The goal is a minimum direct gap of 2.642 eV, within 0.100 eV, among 11 crystals that contain magnesium. The candidates are calculated one by one with PBEsol in Quantum ESPRESSO 7.5. From previous calculations we already know the mean nearest-neighbour distance of each candidate. These values are listed here.

```
candidate	mean nearest-neighbour distance (Å)
Mg4Te2SeS (Amm2)	2.579
CaMg2Bi2 (P-3m1)	2.989
MgGa2O4 (Imma)	1.911
CsMgCl3 (P6_3/mmc)	2.713
MgZnAl4O8 (F-43m)	1.924
MgTiGaIr (F-43m)	2.674
Mg2ZnO3 (I4/mmm)	2.106
MgZn2O3 (P-3m1)	2.117
Mg5ZnSe6 (C2/m)	2.694
Mg2Ti3O8 (P6_3mc)	1.946
MgZrTlIr (F-43m)	2.857
```

The choice is guided by a pattern seen in earlier results for crystals that contain magnesium: a larger mean nearest-neighbour distance mostly comes with a smaller minimum direct gap.

A first calculation for MgTiGaIr gives a minimum direct gap of 1.174 eV.

Because the result is too low, we choose MgZn2O3 next, whose mean nearest-neighbour distance of 2.117 Å is smaller. Its value is 1.896 eV.

Below target. A candidate with a smaller mean nearest-neighbour distance is taken: MgGa2O4, mean nearest-neighbour distance = 1.911 Å, giving 2.666 eV.

This is the crystal we were looking for, so the search ends here, after three runs.